### Searching crystals that contain magnesium for a given formation energy

Out of 13 crystals that contain magnesium, which one has a formation energy of -2.25 eV/atom, to within 0.08 eV/atom? I calculated the candidates one by one with r2SCAN in VASP.

Here is the mean nearest-neighbour distance for each candidate, taken from earlier calculations:

```json
[
  {"candidate": "MgTi3", "structure": "Cu3Au type", "mean nearest-neighbour distance (Å)": 2.94},
  {"candidate": "K2MgF4", "structure": "I4/mmm", "mean nearest-neighbour distance (Å)": 2.17},
  {"candidate": "MgGeO3", "structure": "R-3c", "mean nearest-neighbour distance (Å)": 1.79},
  {"candidate": "MgCuO2", "structure": "P-6m2", "mean nearest-neighbour distance (Å)": 2.01},
  {"candidate": "MgCd3O4", "structure": "Pm-3m", "mean nearest-neighbour distance (Å)": 2.32},
  {"candidate": "MgIn4CdS8", "structure": "F-43m", "mean nearest-neighbour distance (Å)": 2.54},
  {"candidate": "CaMg4PbS6O24", "structure": "P-3", "mean nearest-neighbour distance (Å)": 1.58},
  {"candidate": "MgPbSeS", "structure": "P3m1", "mean nearest-neighbour distance (Å)": 2.58},
  {"candidate": "Mg3Hg3Te5Se", "structure": "P3m1", "mean nearest-neighbour distance (Å)": 2.77},
  {"candidate": "MgZnO2", "structure": "Imma", "mean nearest-neighbour distance (Å)": 2.11},
  {"candidate": "Mg3ZnSi2Ge2O12", "structure": "P1", "mean nearest-neighbour distance (Å)": 1.75},
  {"candidate": "Mg3Al2S6", "structure": "R3", "mean nearest-neighbour distance (Å)": 2.29},
  {"candidate": "MgSnTeSe", "structure": "P3m1", "mean nearest-neighbour distance (Å)": 2.73}
]
```

Earlier results for crystals that contain magnesium suggest that a larger mean nearest-neighbour distance usually goes with a higher formation energy, and we use that to guide the choice.

1. For the first calculation I took Mg3ZnSi2Ge2O12. The result is -2.58 eV/atom.
2. Too low, so the next choice is MgGeO3, whose mean nearest-neighbour distance is larger at 1.79 Å. The result is -2.18 eV/atom.

With this result the crystal counts as a match for -2.25 eV/atom, and no further candidates need to be checked.